### Selecting among crystals that contain potassium by bulk modulus

The search covers 11 crystals that contain potassium, looking for a bulk modulus of 144 GPa with a tolerance of 6 GPa. Each candidate is calculated separately with PBE in the unnamed code.

Earlier calculations give the formation energy of each candidate, listed in the table below.

| candidate | formation energy (eV/atom) |
|---|---|
| Cs2Rb3KBr6 (Cmmm) | -1.7899 |
| K2MgSnF6 (C2/m) | -2.7807 |
| KSn2BiO6 (C2/m) | -1.4086 |
| KHf2TiO6 (Fm-3m) | -2.4367 |
| K4GeCS6 (P-62m) | -0.7197 |
| KLaSn2O6 (P4/mmm) | -2.0812 |
| KTa2AgO6 (P4/mmm) | -2.3113 |
| K2Li2GeSe4 (Fddd) | -0.9884 |
| KHf2AlO6 (Fm-3m) | -2.2700 |
| K2NaAlAs2 (Ibam) | -0.5778 |
| KZr2BiO6 (C2/m) | -2.5039 |

Earlier results for crystals that contain potassium show that those with a higher formation energy mostly have a lower bulk modulus, and this guides the choice of candidates.

KHf2TiO6 comes first and gives 158 GPa.

Since the result exceeds the target, the next choice is KHf2AlO6, whose formation energy of -2.2700 eV/atom is higher. It yields 148 GPa.

This crystal meets the target of 144 GPa, so the search ends after two runs.